The question is which of 13 crystals of three elements has an effective electron mass of 0.274 mₑ, within 0.050 mₑ. The effective electron mass is calculated with PBE in VASP, one candidate at a time.

The candidates and their band gap, as known from earlier calculations, are set out below.

```
candidate  structure  band gap (eV)
In3BiO6           R3           1.74
YGaO3       P6_3/mmc           2.49
Ge2TeS3           C2           1.58
GeSnO4          Pmmm           0.41
NaAgSe        I4/mmm           1.50
Zn2SiO4       I4/mmm           1.43
CaZn2O3         P3m1           1.14
CrGaO3           R3c           1.53
AlPO4         P3_221           5.61
Al3BiO6           Cm           1.50
Ga4P3N         P-4m2           0.51
Na4Br3Cl       Pm-3m           4.27
Zr3N2O3       Cmc2_1           2.80
```

In earlier results for crystals of three elements, the band gap and the effective electron mass mostly rise together, and this relation guided which candidate came next.

The initial candidate, In3BiO6, has a calculated effective electron mass of 0.893 mₑ. This is too high, so a crystal with a smaller band gap is taken next: Ga4P3N, with a band gap of 0.51 eV. It gives 0.082 mₑ. Drawing a straight line through the last two points suggests a band gap of roughly 0.80 eV, and CaZn2O3, at 1.14 eV, is the closest candidate left. Its value is 0.247 mₑ. This crystal is therefore the one that was sought, and the search ended there.